Setting the mean nearest-neighbour distance of Hf3Si3N8 (C2) through control of pressure

This section determines the pressure at which the mean nearest-neighbour distance of Hf3Si3N8 (C2) reaches 1.7979 Å, within 0.0009 Å. The answer is obtained from PBEsol calculations in VASP. The available runs are restricted to the settings 0, 5, 10 and 20 GPa.

A first calculation at 10 GPa gives 1.7842 Å.

The last value was too low. Because pressure usually brings the atoms closer together, the search continued at 0 GPa, where the value is 1.7983 Å. The result agrees with the target of 1.7979 Å within the tolerance, so no further run is needed.